Among 12 crystals of space group I4/mmm that contain tantalum, one is sought whose product of resistivity and mean free path lies within 0.20 ×10⁻¹⁶ Ω m² of 4.76 ×10⁻¹⁶ Ω m². Candidates are calculated one after the other, using PBEsol in VASP. The volumes per atom of the candidates come from earlier calculations. They are as follows.

| candidate | volume per atom (Å³) |
|---|---|
| Ti2Ta3 | 17.07 |
| TiTa2C3 | 10.66 |
| Ta3Mo2 | 16.59 |
| Ta2CuRu | 14.98 |
| TaGe3 | 16.79 |
| Ta3W2 | 16.76 |
| Ta2Mo3 | 16.14 |
| TaAu2 | 16.96 |
| Ta2AgRu | 16.00 |
| TaAs2 | 16.35 |
| Ta2Mo | 16.77 |
| Ta3Cu2 | 15.33 |

For crystals of space group I4/mmm that contain tantalum, the product of resistivity and mean free path mostly falls as the volume per atom rises. Earlier results show this. The choice of the next candidate follows it. Starting with TiTa2C3 gives 8.58 ×10⁻¹⁶ Ω m². Too high. Ta2CuRu is chosen next for its larger volume per atom of 14.98 Å³. The result is 8.05 ×10⁻¹⁶ Ω m². Above the target. The search turns to Ti2Ta3, whose volume per atom is 17.07 Å³, a larger value. Its result is 4.76 ×10⁻¹⁶ Ω m². This crystal is the one sought. The search ends.